Search over biaxial strain in the (0001) plane for a target band gap of MgSiO3 (R-3)

The biaxial strain in the (0001) plane is sought at which the band gap of MgSiO3 (R-3) comes to 9.1 eV, to within 0.1 eV. Runs use GLLB-SC with GPAW 26.7.0. Structures used here come from an earlier relaxation with r2SCAN. Calculations are available only at -3, -1.5, 0, +1.5 and +3 %.

The search begins at 0 % with a result of 10.0 eV. The value is above the target. With one point the direction is unknown, so the next run is at +3 %, giving 8.9 eV. The results at 0 % and +3 % enclose the target, so the search continues at +1.5 %, with 9.4 eV. Neither +1.5 % nor +3 %, two neighbouring settings, gives a result within the tolerance, although the target of 9.1 eV lies between them. Setting +3 % is closer, with 8.9 eV. The target would be reached at about +2.4 % on a straight line between the two.